Which of 10 crystals that contain nitrogen has a maximum zone-centre phonon frequency without LO shift of 595.5 cm⁻¹, within 10.0 cm⁻¹? We calculate the maximum zone-centre phonon frequency without LO shift with PBEsol in the unnamed code, one candidate after another.

For each candidate, the mean nearest-neighbour distance is already known from earlier calculations:

| candidate | structure | mean nearest-neighbour distance (Å) |
|---|---|---|
| Fe4N | Pm-3m | 2.00 |
| Al6PN5 | P3m1 | 1.93 |
| Ta2VCN2 | Pm | 2.05 |
| Y2ScGaN4 | Cm | 2.17 |
| ScAlN2 | Pna2_1 | 1.93 |
| Sc6AsN5 | P31m | 2.12 |
| Mg3GaN | Pm-3m | 2.31 |
| Al5InSbN5 | P3m1 | 1.99 |
| AlB3As3N | P3m1 | 1.95 |
| TiVMo2N4 | P3m1 | 2.10 |

For crystals that contain nitrogen, earlier results link a larger mean nearest-neighbour distance to a mostly lower maximum zone-centre phonon frequency without LO shift, and the search relies on this link.

1. We calculate Mg3GaN first and obtain 498.5 cm⁻¹.
2. The value falls short of the target, so we move to Y2ScGaN4, whose mean nearest-neighbour distance of 2.17 Å is smaller. It gives 602.0 cm⁻¹.

This crystal meets the target of 595.5 cm⁻¹, and the search stops.